This section searches 10 crystals of two elements for one whose maximum zone-centre phonon frequency without LO shift is 268.3 cm⁻¹, within 30.0 cm⁻¹. Each candidate is calculated in turn with r2SCAN+D3(BJ) in VASP.

Earlier calculations provide the mean nearest-neighbour distance for every candidate, as listed in the table.

```
candidate,structure,mean nearest-neighbour distance (Å)
Ba2Si,antifluorite,3.456
H4C5,P2_1/c,1.121
SnO,P4/nmm,2.221
MgI2,CdI2 type,2.917
HfSe2,CdI2 type,2.662
SnS2,P6_3/mmc,2.609
MoS2,P6_3/mmc,2.400
SiO2,CdI2 type,1.787
Bi2Te3,R-3m,3.100
TiTe2,CdI2 type,2.762
```

Since earlier results for crystals of two elements show that those with a larger mean nearest-neighbour distance mostly have a lower maximum zone-centre phonon frequency without LO shift, the mean nearest-neighbour distance of each candidate offered a guide to where its maximum zone-centre phonon frequency without LO shift would lie.

H4C5 is calculated first. Its maximum zone-centre phonon frequency without LO shift is 3182.9 cm⁻¹. The result lies above the target. The next candidate therefore has a larger mean nearest-neighbour distance: Bi2Te3, at 3.100 Å, which gives 146.3 cm⁻¹. According to a straight line through the last two results, a mean nearest-neighbour distance of about 3.020 Å should meet the target. The closest of the remaining crystals is MgI2, with 2.917 Å, which gives 264.7 cm⁻¹. This is the crystal sought, since its result meets the target of 268.3 cm⁻¹.